For Sc2ZnPb (P4/mmm), the strain along [100] under uniaxial stress is varied until the maximum zone-centre phonon frequency without LO shift equals 235.07 cm⁻¹ within 0.70 cm⁻¹. Each run is a PBEsol calculation in VASP. Only the settings 0, +1.5, +3 and +4.5 % can be run.

The first run, at 0 %, gives 221.78 cm⁻¹. The extreme setting used first gave a value below the target, so the search continues on one side only, with +3 %. The result is 231.20 cm⁻¹. The last two runs, joined by a straight line, give an estimate of about +4.2 %. The next run is at +4.5 %, the nearest setting available, and gives 234.92 cm⁻¹. The target of 235.07 cm⁻¹ is met within tolerance, and the search stops here.